The shear strain between [100] and [001] at which Ti3C2F (P-4m2) reaches a given mean nearest-neighbour distance

To find the shear strain between [100] and [001] at which Ti3C2F (P-4m2) has a mean nearest-neighbour distance of 2.190 Å (within 0.001 Å), calculations were run with PET-OMat-S using UPET. The settings covered by the runs are 0, +1.12, +2.25 and +3.38 %. No other settings can be checked with this data.

A first run is made at 0 %. It gives 2.197 Å.

The search started at one end of the available settings. That first value is too high, so the remaining candidates all lie on one side, and +1.12 % comes next. Its result is 2.190 Å. The run at +1.12 % gives 2.190 Å, which meets the target of 2.190 Å. In all, two runs were made.